## Searching over strain along a shortest lattice vector under uniaxial stress for a target minimum direct gap in GaS (single layer)

At which strain along a shortest lattice vector under uniaxial stress does the minimum direct gap of GaS (single layer) come to 2.42 eV, within 0.01 eV? I answered this with PW91 calculations in GPAW 26.7.0. Runs can be done at -1.6, -0.8, 0, +0.8 and +1.6 % and at no other setting.

The first run, at 0 %, gave 2.28 eV. The result lies below the target, but one run says nothing about the direction, so I added a run at +0.8 %. That gave 2.21 eV. A straight line through the last two runs reaches the target at about -1.60 %. The nearest setting available is -1.6 %, and it gave 2.42 eV. Since this lies within the tolerance, no further runs were needed. The search took three runs in total.